**Al2In4Sb3P3 (Cm): finding the strain along [100] under uniaxial stress that gives a chosen volume per atom**

At what strain along [100] under uniaxial stress does the volume per atom of Al2In4Sb3P3 (Cm) reach 28.550 Å³, within 0.020 Å³? Calculations with r2SCAN in VASP answer this question. The available runs are limited to 0, +1.2, +2.4 and +3.6 %.

The search starts at 0 %, where the value is 28.094 Å³. The current value is too low. Since stretching a crystal usually gives it more volume, the setting should move accordingly. The next run uses +1.2 %. Its value is 28.247 Å³.

By a linear estimate, the target lies at about +3.6 %. The closest setting we can use is +3.6 %, which gives 28.553 Å³. This value is close enough to the target of 28.550 Å³. No further run is needed.